Calculations with PBEsol, performed in GPAW, are used to locate the biaxial strain in the (001) plane at which MgZn2CdTe4 (Cm) has a mean nearest-neighbour distance of 2.678 Å, within 0.001 Å. Within this study, a crystal can be computed at -1.5, -0.75, 0, +0.75 and +1.5 % only.

Starting at 0 % gives a value of 2.667 Å. It is well established that stretching a crystal usually moves its atoms apart. As the current result was too low, the setting +0.75 % was the sensible next choice, and it returned 2.673 Å. A straight line through the previous two results meets the target at approximately +1.37 %. Running at the nearest available setting, +1.5 %, gives 2.678 Å. With this result inside the tolerance, the search is complete after three runs.